For ScIn3 (Cu3Au type) we are looking for the biaxial strain in the (001) plane that gives an in-plane stress of -2.56 GPa, with a tolerance of 0.20 GPa. The calculations use PBEsol in VASP. The settings we can run are -2, -1, +1 and +2 %, and those are the only ones available to us.

A first run at -1 % gives -1.28 GPa. The result is too high. It helps to recall that more stretching needs more tensile stress. Following that, we try -2 %, which gives -2.48 GPa. This is close enough to -2.56 GPa, and we can stop after two runs.